# Selecting among crystals that contain nitrogen by volume per atom

Which of 14 crystals that contain nitrogen has a volume per atom of 6.04 Å³, within 0.30 Å³? The volume per atom is calculated for one candidate at a time with r2SCAN in VASP.

For each candidate, the mean atomic mass is known in advance, as listed below.

```
candidate,structure,mean atomic mass (u)
AlN,P6_3/mmc,20.5
Si3N4,P-43m,20.0
BN,zinc blende,12.4
Hf3N4,Fd-3m,84.5
Li2RuN2,P-3m1,28.6
Al2BiN,P-4m2,69.2
YAl3N4,Imm2,28.2
GaInN2,P3m1,53.1
GdN,I4mm,85.6
NbN,rock salt,53.5
GaAl3N4,Cm,25.8
ZrTiN2,P4/mmm,41.8
GaAl3N4,P-4m2,25.8
Y3AlN4,Pm,43.7
```

Among crystals that contain nitrogen, a higher mean atomic mass has mostly gone with a larger volume per atom in earlier results. The search uses this to choose among the candidates. We begin with Al2BiN, which gives 18.33 Å³. The next candidate, Si3N4, has a lower mean atomic mass of 20.0 u, since the last result was too high. It gives 9.86 Å³. Since the value is too high, the next candidate should have a lower mean atomic mass. For BN (12.4 u), the result is 5.90 Å³. This meets the target of 6.04 Å³ within the tolerance. The crystal sought has been found after three runs.